We seek the strain along [010] under uniaxial stress at which the minimum direct gap of Mg2ZrO4 (Imma) comes to 3.977 eV, within 0.004 eV. Each run is a calculation with PBEsol in Quantum ESPRESSO. The settings open to calculation are 0, +1, +2 and +3 %.

Starting at +3 %, we obtain 3.988 eV.

With the first run at the edge of the range and its value too high, one side of the range is closed. The next run is at +2 %. Its value is 3.967 eV. The results for +2 % and +3 % enclose the target of 3.977 eV. These two settings are adjacent among those available. Neither is close enough to the target. The better of the pair is +2 %, at 3.967 eV. A straight line through both results crosses the target at roughly +2.5 %.